## Among crystals of space group P-4m2, a crystal with the wanted minimum direct gap

This section searches 11 crystals of space group P-4m2 for one whose minimum direct gap is 3.0 eV, within 0.1 eV. Each candidate is calculated in turn with PBE0 in VASP. Before these calculations, the structures were relaxed with PBEsol. Each candidate's mean atomic mass is known beforehand and is shown in the following table.

| candidate | mean atomic mass (u) |
|---|---|
| B2SbAs | 55 |
| AlGa3P4 | 45 |
| LaNbO4 | 49 |
| GaInSb2 | 107 |
| Ga3InSb4 | 101 |
| Ga2AsP | 61 |
| ZnCdSe2 | 84 |
| GaAlAs2 | 62 |
| TaAlO4 | 45 |
| GaAlSb2 | 85 |
| LaTaO4 | 64 |

Since earlier results for crystals of space group P-4m2 show that those with a higher mean atomic mass mostly have a smaller minimum direct gap, the mean atomic mass of each candidate offered a guide to where its minimum direct gap would lie. Starting with GaAlAs2, the calculation gives 2.6 eV. This is below the target, and B2SbAs is chosen next for its lower mean atomic mass of 55 u. It yields 2.2 eV. Contrary to the rule of thumb, B2SbAs lies further from the target, which shows that the mean atomic mass alone does not decide the result. The search goes on. With the value too low, a candidate with a lower mean atomic mass follows. AlGa3P4, whose mean atomic mass is 45 u, gives 3.0 eV. With this, the search has found the crystal it was looking for after three runs.